The goal is the pressure at which ZnSnO2 (P4mm) has a lattice parameter c of 11.866 Å, to within 0.040 Å. Runs use r2SCAN+D3(BJ) in the unnamed plane-wave code. The calculations can be run at 0, 1, 2 and 4 GPa and at no other settings.

At 0 GPa, the calculation gives 12.434 Å. The current result is too high, and pressure usually shortens the lattice parameters. The search therefore moves to 1 GPa and obtains 12.125 Å. A linear estimate from the last two points puts the target near 1.8 GPa. We run at 2 GPa, the closest setting, and get 11.893 Å. That is close enough to the target of 11.866 Å, and no further runs are needed.